**Choosing the share of Al replaced by Sn that gives Ta3Al5 (Pmmm) a target lattice parameter a**

Let us find the share of Al replaced by Sn at which Ta3Al5 (Pmmm) reaches a lattice parameter a of 3.816 Å, to within 0.003 Å. We try settings one at a time, calculating each with UPET at the PET-OMat-S level. Keep in mind that results can be obtained for 0, 5, 10 and 20 % only, so those are the settings we can check.

The first run, at 0 %, gives 3.799 Å. We began at one end of the range and got a value below the target. The search can only continue in one direction now. Trying 5 % gives 3.818 Å. That is close enough to the target of 3.816 Å, and we can stop. For the record, interpolation between the runs puts exactly 3.816 Å at roughly 4.47 %.